We look for the strain along [11-20] under uniaxial stress that brings the volume per atom of Al2SbAs (R3m) to 26.843 Å³, within 0.020 Å³, using SevenNet-0 calculations in SevenNet. Only the settings 0, +1, +2 and +3 % are available for calculation.

A first calculation at 0 % yields 26.597 Å³. The current value is too low. It is known that stretching a crystal usually gives it more volume, so the search shifts to +2 % and finds 26.791 Å³. Fitting a straight line to the last two runs, we expect the target at about +2.5 %. The run at +3 %, the nearest setting, returns 26.884 Å³. The target of 26.843 Å³ falls in the gap between neighbouring settings +2 % and +3 %, and both results miss it by more than the tolerance. The search therefore settles on the nearer one, +3 %, with 26.884 Å³, and notes that a straight line between the two results meets the target at about +2.6 %.

The table below lists every run described above, in the order we carried them out.

```
strain (%)  volume per atom (Å³)
0                         26.597
2                         26.791
3                         26.884
```